The aim here is to find the strain along [010] under uniaxial stress at which WMoO6 (P2_1) has a volume per atom of 13.56 Å³, within 0.02 Å³, using PET-OMAD-S calculations in UPET 0.3.1. No intermediate settings are available, as runs are limited to -3, -1.5, 0, +1.5 and +3 %.

The search begins with a run at 0 %. The result is 13.70 Å³. At this point the result is too high. It is known that stretching a crystal usually gives it more volume, so the search moves to -3 %, obtaining 13.55 Å³. This lies within the tolerance, so the search ends. Interpolated between runs, the exact value of 13.56 Å³ corresponds to about -2.80 %.